We want the pressure that brings the Fermi velocity of Pt2Si (I4/mmm) to 9.89 ×10⁵ m/s, to within 0.01 ×10⁵ m/s. Calculations with r2SCAN+SOC in VASP 6.6.1 are used to find it. The geometries used here come from an earlier relaxation with r2SCAN. The workflow can run calculations only at 0, 2.5, 5 and 7.5 GPa.

The first run, at 7.5 GPa, gives 9.78 ×10⁵ m/s. The first run used the setting at one end of the available range, and its result was too low. That leaves only the settings on one side, so the workflow moves on to 5 GPa, which gives 9.82 ×10⁵ m/s. From a straight line through the last two points, the target should lie near 0.6 GPa. The nearest setting we can use is 0 GPa, and it gives 9.91 ×10⁵ m/s. The runs at 0 GPa and 5 GPa fall on either side of the target. At 2.5 GPa, which lies between them, the result is 9.86 ×10⁵ m/s. The workflow stops here and reports that no setting reaches the target. The target of 9.89 ×10⁵ m/s lies between the results of the adjacent settings 0 GPa and 2.5 GPa, and neither is within the tolerance. Of the two, 0 GPa is closer, giving 9.91 ×10⁵ m/s. A linear estimate between them suggests about 1.0 GPa.

For reference, all of the runs are collected here in the order they were carried out.

```
pressure (GPa),mean Fermi velocity (×10⁵ m/s)
7.5,9.78
5,9.82
0,9.91
2.5,9.86
```